This section searches for the biaxial strain in the (10-10) plane that brings the volume per atom of ZnCd2Te2Se (P3m1) to 29.830 Å³, within 0.050 Å³. All runs use PBEsol in GPAW 26.7.0. Our runs are limited to the settings -1.6, -0.8, 0, +0.8 and +1.6 %.

We begin with a run at −0.8 %, which gives 29.585 Å³.

The current value is too low, and stretching a crystal usually gives it more volume. The next setting is therefore +0.8 %. It returns 30.062 Å³.

We fit a straight line to the last two runs and find the target at roughly +0.02 %. Running at 0 %, the nearest available setting, gives 29.823 Å³.

Since the value is within the tolerance, the search ends.